### Search for the biaxial strain in the (001) plane at which Ba2CuO3 (Immm) reaches a target mean nearest-neighbour distance

Sought: the biaxial strain in the (001) plane at which Ba2CuO3 (Immm) has a mean nearest-neighbour distance of 2.1594 Å, within 0.0010 Å. Calculated with LDA in Quantum ESPRESSO 7.5. Runs are possible only at the following settings: 0, +1.2, +2.4 and +3.6 %.

Starting at 0 % gives 2.1626 Å. The result of the first run, made at an end of the range, is too high. Only settings on one side are left, and +1.2 % comes next, giving 2.1558 Å. Between the neighbouring settings 0 % and +1.2 % the result passes 2.1594 Å without either coming within the tolerance. The nearest result is 2.1626 Å, for 0 %. A straight line between the two gives the target at about +0.6 %.